PbSe (single layer): the biaxial strain in its plane that gives a wanted band gap

Question: which biaxial strain in its plane gives PbSe (single layer) a band gap of 1.451 eV, to within 0.005 eV? Runs with SIESTA at the optB88-vdW level settle it. Runs are available only at -1.2, 0, +1.2 and +2.4 %.

First result: 1.413 eV, at 0 %.

That is too low, and one run does not show which way to go, so a second run follows at -1.2 %. It gives 1.375 eV.

A linear estimate from the last two runs puts the target at about +1.2 %, so we run the closest setting, +1.2 %, and get 1.452 eV.

That matches 1.451 eV within tolerance, so the search stops here, after three runs.